### Finding the biaxial strain in the (001) plane that gives SiO2 (rutile) a chosen in-plane stress

Our question is at what biaxial strain in the (001) plane the in-plane stress of SiO2 (rutile) reaches −11.98 GPa, allowing a tolerance of 1.00 GPa. To answer it, we run calculations with PBEsol in the unnamed code. Only -2, -1, +1 and +2 % are available as settings for the runs, and any answer must be chosen from among them.

Our first calculation, at +2 %, yields 8.95 GPa. Since the result so far is too high and since more stretching needs more tensile stress, the sensible next step is +1 %. Running it gives 4.82 GPa. The last two runs define a straight line that crosses the target at around −3.1 %. At −2 %, the closest setting to that, the result is −11.77 GPa. The result lies within the tolerance, which means the search is finished. Reaching −11.98 GPa took three runs.